Among 9 sheets that contain oxygen, the task is to find one with an in-plane Young's modulus of 75 N/m, within 4 N/m. The in-plane Young's modulus is calculated with PET-OMat-S in UPET 0.3.1, one candidate at a time.

For each candidate, the mean nearest-neighbour distance has been calculated before. These values are collected in the table below.

| candidate | mean nearest-neighbour distance (Å) |
|---|---|
| PtO2 | 2.05 |
| ZnO | 2.02 |
| YBrO | 2.56 |
| CuO | 1.94 |
| HfO2 | 2.10 |
| ZnSnO2 | 2.04 |
| ZrO2 | 2.13 |
| BiBrO | 2.64 |
| CuSnO2 | 2.03 |

Since earlier results for sheets that contain oxygen mostly pair a larger mean nearest-neighbour distance with a higher in-plane Young's modulus, the mean nearest-neighbour distance of each candidate serves as a guide to its in-plane Young's modulus. The search begins with ZrO2. Its in-plane Young's modulus is 146 N/m. That is too high. A candidate with a smaller mean nearest-neighbour distance is needed, so CuO (1.94 Å) comes next and gives 77 N/m. That value is close enough to 75 N/m, so this crystal is the one sought, found after two runs.